## Search over strain along [001] under uniaxial stress for a given uniaxial stress of SnGeSiC (Pmn2_1)

Using CP2K with LDA, a series of runs is made to locate the strain along [001] under uniaxial stress at which the uniaxial stress of SnGeSiC (Pmn2_1) matches -1.99 GPa to within 0.30 GPa. Calculations can be run only at the following settings: -2, -1, +1 and +2 %.

The search begins at -2 %, where the value is -2.68 GPa. It is known that more stretching needs more tensile stress. With the present value too low, the search therefore moves to -1 %, which returns -1.36 GPa. The search ends without a match. Settings -2 % and -1 % are neighbours, and their results bracket the target of -1.99 GPa, yet both fall outside the tolerance. Of the two, -1 % comes closest, with -1.36 GPa, and linear interpolation puts the target at roughly -1.5 %.